Goal: find among 11 crystals of space group P6_3/mmc that contain silicon one with an elastic constant C12 of 177 GPa within 8 GPa. Candidates are calculated one after another using PET-OMat-S in UPET.

Table of mean nearest-neighbour distances, one per candidate, from earlier calculations:

```
candidate  mean nearest-neighbour distance (Å)
NiIrSi                                  2.4091
MnAl2Si                                 2.4638
Hf3Ta2Si                                2.6500
Li9Si4                                  2.5248
CrCoSi                                  2.3605
LaZnSi                                  2.7205
NiPtSi                                  2.4205
Pd2Si                                   2.5423
NiPdSi                                  2.4256
Ti4SiN3                                 2.1717
Ac3Si                                   3.4481
```

The search relies on earlier results for crystals of space group P6_3/mmc that contain silicon. In these, the elastic constant C12 is mostly lower where the mean nearest-neighbour distance is larger.

Candidate 1 is Hf3Ta2Si. The calculated elastic constant C12 is 79 GPa. The value is too low, so the search moves to a smaller mean nearest-neighbour distance. CrCoSi has 2.3605 Å, and its result is 181 GPa. The target was 177 GPa. This crystal meets it. No further candidates are needed.